## Adjusting biaxial strain in the (001) plane to reach a given mean nearest-neighbour distance in Mg3AsP (Pmm2)

For Mg3AsP (Pmm2), the biaxial strain in the (001) plane giving a mean nearest-neighbour distance of 2.655 Å, within 0.002 Å, is located through PBE+D3 calculations in SIESTA 5.4.2. Runs are possible only at 0, +1, +2 and +3 %.

Starting at 0 % gives 2.619 Å. The value is too low. Since stretching a crystal usually moves its atoms apart, the next run uses +2 %, which gives 2.643 Å. A straight line through the last two runs reaches the target near +3.0 %. The nearest available setting, +3 %, gives 2.655 Å. The target is met within the tolerance, which ends the search.